## Screening crystals of space group C222 for a target net spin moment per atom

A search was undertaken among 11 crystals of space group C222 for a net spin moment per atom of 0.30 μB, within 0.04 μB. Candidates are treated individually, with PBE+U in VASP. The volume per atom of each candidate is known from earlier calculations and is listed below.

```
candidate    volume per atom (Å³)
BaV2O6                       16.6
LiNiGe2O6                    15.6
Gd3YV4O16                    14.2
Eu2Pd3IrSi4                  18.2
Mn9CuAg2O16                  11.8
Fe3CoSb8O16                  16.5
MnZn3Cr8O16                  11.0
Mn7Fe4CuO16                  11.4
MnFe3Sb8O16                  16.8
CrCuSi2O6                    14.6
FeAgGe2O6                    17.1
```

The choice among the candidates draws on earlier results for crystals of space group C222, in which those with a larger volume per atom mostly have a smaller net spin moment per atom.

The first candidate is Mn9CuAg2O16, whose net spin moment per atom comes out as 1.21 μB. Because the result is too high, a candidate with a larger volume per atom followed, namely FeAgGe2O6 with 17.1 Å³. The calculated value is 0.00 μB. A straight line through the last two results places the target at a volume per atom of about 15.8 Å³. Of the remaining candidates, LiNiGe2O6 comes nearest, at 15.6 Å³, and it gave 0.00 μB. Since the value falls short of the target, the next candidate was chosen with a smaller volume per atom. This is Gd3YV4O16, at 14.2 Å³, and the result was 0.88 μB. Joining the last two results by a straight line gives a volume per atom of about 15.1 Å³ for the target. Among those left, CrCuSi2O6 (14.6 Å³) is nearest, and its result was 0.30 μB. This identifies the crystal sought, and no further candidates need to be examined.